**Which of the crystals that contain niobium has the wanted longitudinal speed of sound**

The task here is to find, among 12 crystals that contain niobium, a crystal whose longitudinal speed of sound is 6.2 km/s within 0.1 km/s. Each candidate is calculated in turn with PET-OMat-S in UPET.

For each candidate, the volume per atom is already known from earlier calculations, and we list it below.

```
candidate	structure	volume per atom (Å³)
Nb6AlIn	Pm-3	18.3
Nb3MoN4	Pmm2	10.9
NbRu3Si2	P4/mmm	13.7
HfTiNbN3	P-3m1	10.8
TaNb2	cubic Laves	18.9
TiTaNb2O8	Cm	13.6
TaNbW2	P4mm	17.1
NbAlCoNi	P4mm	13.0
NbNiPt	Imm2	14.7
NbCo2Mo	Cmmm	13.5
TaNb	Cmmm	18.3
NbGaCS	R3m	14.1
```

For crystals that contain niobium, earlier results indicate that the longitudinal speed of sound is mostly lower where the volume per atom is larger. The choice of candidates follows this trend.

Starting with NbCo2Mo, we obtain a longitudinal speed of sound of 5.8 km/s.

The result lies below the target, and we therefore turn to a crystal with a smaller volume per atom: NbAlCoNi, whose volume per atom is 13.0 Å³. It gives 6.2 km/s.

This value lies within the tolerance of the target, so this crystal is the one we were looking for.